### Search over the biaxial strain in the (010) plane for a target maximum zone-centre phonon frequency without LO shift of TiAlCoMo (Pmmm)

The question was at which biaxial strain in the (010) plane TiAlCoMo (Pmmm) would have a maximum zone-centre phonon frequency without LO shift of 372 cm⁻¹, to within 5 cm⁻¹. Calculations with PET-OMat-S in UPET were used to answer it. The only settings at which runs could be carried out were -3, -1.5, 0, +1.5 and +3 %.

At 0 %, the first calculation gave 383 cm⁻¹. The value was above the target. Since one run could not show the direction, a second run was made at +1.5 %, which gave 360 cm⁻¹. The search stopped with no setting inside the tolerance. Between the neighbouring settings 0 % and +1.5 % the result passed 372 cm⁻¹, but neither point was near enough. The closest was 0 %, which gave 383 cm⁻¹. Drawing a straight line between the two results gave roughly +0.7 % for the target.